Screening crystals that contain niobium for a target formation energy

Which of 11 crystals that contain niobium has a formation energy of 0.5459 eV/atom, within 0.0700 eV/atom? The formation energy is calculated with PBEsol in Quantum ESPRESSO 7.5, one candidate at a time. From earlier calculations we know the volume per atom of each candidate. These values are collected below.

```
candidate     structure  volume per atom (Å³)
NbCu          NiAs type                 15.96
TiNbPC           P4/mmm                 12.93
NbMoN2              P-6                 10.89
NbMo               Cmme                 16.29
ZrHfTi2Nb2N6       P3m1                 10.46
YNbSeN2           P-6m2                 15.30
ZrHf2NbS8         P-4m2                 19.32
NbBO4          I4_1/amd                  8.83
Nb5MoN6           P-6m2                 10.52
Ta2NbC3             P-6                 11.89
Nb2AlC              R3m                 14.33
```

The choice is guided by earlier results for crystals that contain niobium, in which a larger volume per atom mostly comes with a higher formation energy.

1. The first candidate is NbMoN2, with a formation energy of -0.9350 eV/atom.
2. Since the value is too low, we choose NbCu, whose volume per atom is larger, at 15.96 Å³. Its result is 0.5810 eV/atom.

Its value matches the target of 0.5459 eV/atom within the tolerance, and the search stops after two runs.